For NiPt (R-3m), the thickness of a film with (11-20) faces is varied until the mean nearest-neighbour distance reaches 2.505 Å, within 0.002 Å. Each value comes from PBEsol in VASP 6.6.1. Only the settings 4, 5.4, 6.7 and 8 Å are available for runs.

The search begins at 8 Å, with a result of 2.518 Å. 6.7 Å is tried next and gives 2.506 Å. It was the only direction left, because the first run used an extreme setting and its value was too high. That is close enough to the target of 2.505 Å, and no further runs are needed.